We want the strain along [100] under uniaxial stress at which MnPtTe2 (Pmma) has a maximum atomic spin moment of 3.19 μB, within 0.01 μB. The calculations for this are done with PBEsol in VASP. Only the settings -1, 0, +1 and +2 % can be used for the runs, so we have to pick from this list.

Our first run is at 0 %. It gives 3.13 μB.

The result is too low, but a single run does not show which way to move. A second run at -1 % gives 3.08 μB.

Following a straight line through the last two runs, the target should be at about +1.2 %. So we try +1 %, the nearest available setting, and get 3.18 μB.

This falls within the tolerance, so the search is finished.